Out of 13 crystals that contain nitrogen, the goal is one with a band gap of 2.09 eV, within 0.20 eV. Candidates are calculated one after another with RPBE in Quantum ESPRESSO.

The table below gives the known mean atomic mass of each candidate.

```json
[
  {"candidate": "Ta2MoN3 (R32)", "mean atomic mass (u)": 83.31},
  {"candidate": "BN (wurtzite)", "mean atomic mass (u)": 12.41},
  {"candidate": "ScGaN2 (P3m1)", "mean atomic mass (u)": 35.67},
  {"candidate": "Si3N4 (P6_3/m)", "mean atomic mass (u)": 20.04},
  {"candidate": "HfTiN2 (P4/mmm)", "mean atomic mass (u)": 63.59},
  {"candidate": "AlBN2 (P-4m2)", "mean atomic mass (u)": 16.45},
  {"candidate": "GaCd3N (Pm-3m)", "mean atomic mass (u)": 84.19},
  {"candidate": "InN (wurtzite)", "mean atomic mass (u)": 64.41},
  {"candidate": "InAlN2 (P3m1)", "mean atomic mass (u)": 42.45},
  {"candidate": "ScAlN2 (P-4m2)", "mean atomic mass (u)": 24.99},
  {"candidate": "B4PN3 (P-43m)", "mean atomic mass (u)": 14.53},
  {"candidate": "NbN (rock salt)", "mean atomic mass (u)": 53.46},
  {"candidate": "InAlN2 (R-3m)", "mean atomic mass (u)": 42.45}
]
```

For crystals that contain nitrogen, previous results suggest that the mean atomic mass and the band gap tend to move in opposite directions. So a candidate with a higher mean atomic mass is likely to have a smaller band gap.

The first candidate is InAlN2 (P3m1), and its band gap comes out at 0.90 eV. We are below the target, so I chose Si3N4, which has a lower mean atomic mass (20.04 u). The calculation gives 4.32 eV. A straight line through the last two results puts the target at a mean atomic mass of about 34.65 u. Of the remaining candidates, ScGaN2 comes nearest (35.67 u), and it gives 2.11 eV. So this crystal is the one, found after three runs.